Finding a crystal with a set longitudinal speed of sound among crystals that contain cobalt

Goal: find among 9 crystals that contain cobalt a crystal whose longitudinal speed of sound is 5.8 km/s, within 0.1 km/s. Each candidate was calculated separately with rigid-ion Morse in LAMMPS 22 Jul 2025.

The candidates and their already known mean atomic masses were as follows.

| candidate | mean atomic mass (u) |
|---|---|
| MgCoO2 (R-3m) | 28.8 |
| MgCo5O6 (Cm) | 34.6 |
| Ti2CoNiO6 (R3) | 30.9 |
| ZrTiCo2O6 (R3) | 35.3 |
| MgCo2O3 (P3m1) | 31.7 |
| Zn2CoO3 (Imm2) | 39.6 |
| Mg3CoO4 (Pm) | 24.5 |
| Mg3Co5O8 (P3m1) | 31.0 |
| SrCoGe2O6 (C2/c) | 38.8 |

Among crystals that contain cobalt, a higher mean atomic mass had mostly gone with a lower longitudinal speed of sound in earlier results, and we chose candidates accordingly.

First calculated was Mg3CoO4, with a longitudinal speed of sound of 6.8 km/s.

The value was above the target. We moved to a higher mean atomic mass and took Mg3Co5O8 (31.0 u), which gave 6.1 km/s.

A linear estimate gave about 33.8 u for the mean atomic mass. The closest candidate left was MgCo5O6, with 34.6 u, and it came out at 5.8 km/s.

So this was the crystal in question, found after three runs.